At what pressure does the lattice parameter a of BaV2PbSe6 (P-6m2) reach 6.816 Å, to within 0.010 Å? Calculations with PET-OMat-S in UPET answer the question. Any answer has to come from a short list, since runs are available at 0, 2, 4 and 6 GPa and nowhere in between.

The opening run is made at 0 GPa and returns 6.979 Å. So far the value is too high. Since pressure usually shortens the lattice parameters, the next setting to try is 2 GPa, which gives 6.885 Å. A linear estimate from the last two runs points to roughly 3.5 GPa, so the next run is at 4 GPa, the nearest available, giving 6.813 Å. This falls within the tolerance of the target, and the search ends after three runs.